## Matching a wanted band gap within crystals of space group C222

We search 11 crystals of space group C222 for a band gap of 2.77 eV, within 0.20 eV, running PBE in GPAW 26.7.0 on a single candidate at each step. A relaxation with LDA precedes these calculations and supplies the crystal structures. The following table gives the mean atomic mass of the candidates, known before the search.

```
candidate,mean atomic mass (u)
Ta4Al11Rh,70
HfTi3O8,38
ZrGe2O6,37
Ge2SnO6,40
Ta4Al11Pt,76
W2MoSi6,70
Ta4Al11Ni,67
TiGe2O6,32
Si2GeO6,25
Ta4Al11Ru,70
Zn5CdTe6,100
```

For crystals of space group C222, earlier results indicate that the mean atomic mass and the band gap mostly move in opposite directions. The search therefore picks candidates by their mean atomic mass.

The search begins with Ta4Al11Pt. Its band gap comes out at 0.00 eV.

The result lies below the target. We move to a lower mean atomic mass and take Ge2SnO6 (40 u), which yields 2.77 eV.

This crystal is the one the search looks for, so the search ends here.